Strain normal to the plane of Ti3NbO8 (C222) versus biaxial strain in the (001) plane: search for a target value

The strain normal to the plane of Ti3NbO8 (C222) should reach 0.5 %, within 0.1 %. The biaxial strain in the (001) plane needed for this is found by MACE-MPA-0 calculations in MACE. Results can be obtained for -1, -0.5, +0.5 and +1 %, but not for intermediate or other settings.

The run at +1 % comes first and gives -1.0 %.

The result so far is too low. The search continues on the side indicated by the fact that a crystal that is stretched in a plane usually gets thinner across it, with -0.5 % giving 0.5 %.

This lies within the tolerance, and the search is complete.